This search aimed to find the strain along [1-100] under uniaxial stress that brings the volume per atom of B6O (R-3m) to 7.274 Å³, within 0.008 Å³. All runs used PBEsol in VASP 6.6.1. Only the settings -1.6, -0.8, 0, +0.8 and +1.6 % were available for the runs.

We started at 0 %, which gave 7.292 Å³. Because stretching a crystal usually gives it more volume and the last result was too high, the next setting followed directly: −1.6 %. Its run gave 7.212 Å³.

Since the target fell between the values at −1.6 % and 0 %, we tried −0.8 %, which lies between them, and got 7.252 Å³. No setting met the target. −0.8 % and 0 % are neighbours among the available settings and their results bracket 7.274 Å³, but neither was within the tolerance. The closest was 0 %, with 7.292 Å³. A straight line between the two results reaches the target at about −0.36 %.